The task here is to find the share of Sb replaced by Bi at which the volume per atom of InSb (zinc blende) comes to 35.23 Å³, within 0.20 Å³. We answer it by calculation with LDA in VASP 6.6.1. For this question the available settings are 0, 25, 50, 75 and 100 %, and the answer must be drawn from among them.

We begin at 0 % and obtain 33.70 Å³.

The first run used a setting at one end of the available range, and its value came out too low. Only the settings on one side of it therefore remain, and the next is 50 %, which gives 35.31 Å³.

This is close enough to the target, and no further run is needed.